### Exercise: the biaxial strain in the (11-20) plane that gives ZnS (P6_3mc) a chosen density

Find the biaxial strain in the (11-20) plane at which ZnS (P6_3mc) has a density of 4.064 g/cm³, within 0.006 g/cm³. The runs use vdW-DF-C09 in SIESTA. Runs are possible only at -0.8, 0, +0.8 and +1.6 %.

We begin at -0.8 % and obtain 4.138 g/cm³. The value is too high. We know that stretching a crystal usually lowers its density, so +0.8 % is the setting to try, and it yields 4.064 g/cm³. The result meets the target 4.064 g/cm³ within the tolerance, so no further run is needed.